This entry records a search among 11 crystals of four elements for one with a minimum direct gap of 3.2 eV, within 0.1 eV. Candidates are calculated one after another with PBE, using SIESTA 5.4.2. Previously calculated values of the mean nearest-neighbour distance are as follows for each candidate.

| candidate | structure | mean nearest-neighbour distance (Å) |
|---|---|---|
| Y2Sc2AlN5 | C2/m | 2.1982 |
| RbKNb2O6 | Amm2 | 2.1083 |
| ScTaPb2S6 | C2/m | 2.5613 |
| Sr2ScNbO6 | Amm2 | 2.1130 |
| MgZn4CdO6 | P2/m | 2.1627 |
| ZnAg2SnS4 | I-42m | 2.4575 |
| CsLu2AsC | P4mm | 2.6780 |
| ScTaPb2O6 | Pmm2 | 2.0749 |
| La2TiZnO6 | R-3 | 2.0700 |
| Li2SnPbI6 | P4/m | 3.2255 |
| NaTaSO2 | P4/mmm | 2.2426 |

Earlier results for crystals of four elements show that those with a larger mean nearest-neighbour distance mostly have a smaller minimum direct gap, which guides the choice of candidate.

CsLu2AsC is tried first and gives 0.8 eV. As the result is too low, the search moves to a smaller mean nearest-neighbour distance, choosing ScTaPb2O6 (2.0749 Å). This gives 2.7 eV. The result falls short of the target, so a crystal with a smaller mean nearest-neighbour distance is needed. La2TiZnO6, with 2.0700 Å, gives 3.2 eV. With this result the crystal sought has been found, and the search ends.